Which of 9 aluminium-doped crystals that contain oxygen has a change in volume per atom of -1.080 %, within 0.070 %? The change in volume per atom is calculated for one candidate at a time. The calculations use r2SCAN in the unnamed plane-wave code.

The distance to the site's neighbours of every candidate is known from earlier calculations. Here they are.

```
candidate   crystal structure                                                               defect  mean distance to neighbours (Å)
Ca2Ga2O5                 Ima2                                           Al-doped, cell of 36 atoms                             1.94
Si3GeO8                  P2/m                                           Al-doped, cell of 48 atoms                             1.87
Zn3CdO4                    Pm  Al-doped, −1.5% biaxial strain in the (001) plane, cell of 32 atoms                             1.79
BaNi2As2O8                R-3                                           Al-doped, cell of 52 atoms                             1.91
ZnGa2O4                spinel                                           Al-doped, cell of 28 atoms                             1.83
BaGeB2O6                  R-3                                           Al-doped, cell of 70 atoms                             1.89
MgZn2O3                 I-4m2  Al-doped, −2.4% biaxial strain in the (001) plane, cell of 54 atoms                             1.79
La2MgGeO6                 R-3                                           Al-doped, cell of 40 atoms                             1.90
TiIrO4                   Cmmm                                           Al-doped, cell of 24 atoms                             1.91
```

Among aluminium-doped crystals that contain oxygen, a larger distance to the site's neighbours mostly goes with a smaller change in volume per atom. Earlier results show this. We use it to pick the next candidate. Al-doped BaNi2As2O8 is calculated first. The result is 0.249 %. The value is too high. The next crystal, Al-doped Ca2Ga2O5, has a larger distance to the site's neighbours: 1.94 Å. It gives -1.069 %. This crystal meets the target of -1.080 %. The search is complete.